# Finding a crystal with a chosen effective hole mass among crystals with the rock-salt structure

Which of 9 crystals with the rock-salt structure has an effective hole mass of 1.059 mₑ, within 0.030 mₑ? We calculate the effective hole mass with GLLB-SC in GPAW, one candidate at a time. The atomic positions and cell shapes were relaxed in advance, using PBEsol. Here are the values of minimum direct gap for the candidates, known from earlier calculations.

| candidate | minimum direct gap (eV) |
|---|---|
| KCl | 9.966 |
| RbI | 7.347 |
| CaSe | 4.882 |
| TlCl | 4.062 |
| BaSe | 4.128 |
| CaO | 7.596 |
| SrS | 5.284 |
| SrSe | 4.825 |
| SrTe | 4.047 |

When choosing among crystals with the rock-salt structure, it helps that a larger minimum direct gap has mostly gone with a larger effective hole mass in earlier results for such crystals. We let this guide the search.

We begin with SrS, which gives 0.643 mₑ. The value lies below the target, so we turn to CaO, whose minimum direct gap of 7.596 eV is larger. It comes out at 0.812 mₑ. Drawing a straight line through the last two results, we expect the target near a minimum direct gap of 10.975 eV. The closest remaining candidate is KCl, at 9.966 eV, which gives 2.000 mₑ. At this point the search has run out of candidates. Based on what we have computed and on the rule we followed, a crystal with a minimum direct gap between 7.596 eV and 9.966 eV is what we need, yet no untried candidate has one. Of everything computed in three runs, CaO came closest with 0.812 mₑ.